The goal is the biaxial strain in the (001) plane that brings the in-plane stress of Al2CdTe2Se2 (C2) to -2.35 GPa, with a tolerance of 0.20 GPa. The runs use PBEsol in VASP 6.6.1. The search is limited to the settings -3, -1.5, +1.5 and +3 %.

We start at +1.5 % and obtain 1.02 GPa. Because more stretching needs more tensile stress, a result that is too high points to -3 % as the next setting. That run gives -2.23 GPa. The target of -2.35 GPa is met within the tolerance, so no further run is needed.